Screening crystals that contain scandium for a given volume per atom

The volume per atom of 9 crystals that contain scandium is calculated one candidate after another with PBE in SIESTA, until one is within 0.080 Å³ of 13.015 Å³.

Known values of mean atomic mass for each candidate are given in the table.

```
candidate     structure  mean atomic mass (u)
Y2Sc2InN5          C2/m                  45.3
ScGaInN3           I4mm                  45.3
YScIn2N4             Cm                  52.4
ScTaO4            I-4m2                  48.3
Mg3ScGaO6           R3m                  25.8
ScAlN2             Pmmn                  25.0
Y3ScO6             P3m1                  40.8
ScSbO4            P-4m2                  38.5
ScAuSn     half-Heusler                 120.2
```

Among crystals that contain scandium, a higher mean atomic mass has mostly gone together with a larger volume per atom in earlier results, and the choice was made accordingly.

The search begins with ScTaO4, which gives 13.462 Å³.

The value exceeds the target. Next is Y2Sc2InN5, whose mean atomic mass is lower, at 45.3 u. The result is 13.244 Å³.

The value is above the target, and Y3ScO6, with a lower mean atomic mass of 40.8 u, is tried next. It gives 13.188 Å³.

The result is too high, so a crystal with a lower mean atomic mass is chosen next: ScSbO4, with 38.5 u. It gives 11.377 Å³.

Based on the results and the rule used to guide the search, the crystal sought should have a mean atomic mass between 38.5 u and 40.8 u. None of the remaining candidates falls within these limits, so the search was stopped. The nearest value came from Y3ScO6 (13.188 Å³).